### Dependence of the mean nearest-neighbour distance of SrGe2PbO6 (Fm-3m) on the strain along [111] under uniaxial stress and choice of a working point

At which strain along [111] under uniaxial stress does the mean nearest-neighbour distance of SrGe2PbO6 (Fm-3m) reach 2.0737 Å, within 0.0004 Å? This is answered by calculations with PBEsol in VASP. Within this protocol, a run can be made at each of -1.5, -0.75, 0, +0.75 and +1.5 %, and at no setting outside this list.

A first calculation at 0 % returns 2.0713 Å. The present result is too low, and stretching a crystal usually moves its atoms apart. This points to +1.5 % as the next setting. There the value comes out at 2.0748 Å. A straight line through the last two runs reaches the target at about +1.03 %. The nearest available setting is +0.75 %, which gives 2.0730 Å. Settings +0.75 % and +1.5 % are adjacent, and their results enclose the target of 2.0737 Å. Both miss it by more than the tolerance. The best available choice is +0.75 %, which gives 2.0730 Å. A straight line between the two points crosses the target near +1.04 %.